The pressure is sought at which GeSn4Te3S2 (I4mm) has a density of 6.140 g/cm³, with a tolerance of 0.010 g/cm³. Calculations with PBEsol in VASP decide the question. Runs can be performed at 0, 0.5, 1 and 1.5 GPa, and at no other setting.

The first run, at 0 GPa, gives 6.007 g/cm³. The current result is too low, and pressure raises the density. The search therefore moves to 1 GPa. Result: 6.142 g/cm³. The tolerance is met, and no further runs are needed. The search took two runs.